For HgSO4 (F-43m), the task is to find the pressure at which the band gap comes to 1.7 eV, give or take 0.1 eV. The runs were done with PBEsol in Quantum ESPRESSO. The crystal structures themselves had been relaxed beforehand with a different method, PBE. Since the calculations can only be done at 0, 2, 4, 6 and 8 GPa, the question really comes down to which of these settings gets closest.

Starting at 4 GPa, the value is 2.0 eV.

That is too high, and one run alone does not tell which way to go, so the second run is at 2 GPa. It gives 1.7 eV.

That is close enough to 1.7 eV, so no further runs were needed.